**Screening of crystals of space group P1 that contain nitrogen by band gap**

The question is which of 11 crystals of space group P1 that contain nitrogen has a band gap of 2.9 eV, within 0.1 eV. Candidates were calculated one after another with mBJ using VASP. Prior to these calculations, the structures were relaxed with PBE. The following table gives the known mean atomic mass of every candidate.

```
candidate     mean atomic mass (u)
SiGe3Sn4N8                    52.1
Mg4Si3GeN8                    22.9
SiGe3N4O2                     33.4
ZrSi4GeN8                     27.7
Mg4SiGe2SnN8                  31.3
Mg4Zr2SiSnN8                  33.7
Al2GaInN4                     36.8
Mg4Hf2SiSnN8                  44.6
HfSiGe2N4O2                   44.0
Si3GeN4O2                     24.5
Zn4SiGe3N8                    38.7
```

Among crystals of space group P1 that contain nitrogen, a higher mean atomic mass has been found in earlier results to go mostly with a smaller band gap, and the choice of candidates was guided accordingly.

The search was begun with Mg4Zr2SiSnN8, for which 3.5 eV was obtained.

The target having been exceeded, Al2GaInN4 was chosen for its higher mean atomic mass of 36.8 u. Its calculation gave 2.8 eV.

With this, the sought crystal was found after two runs in total.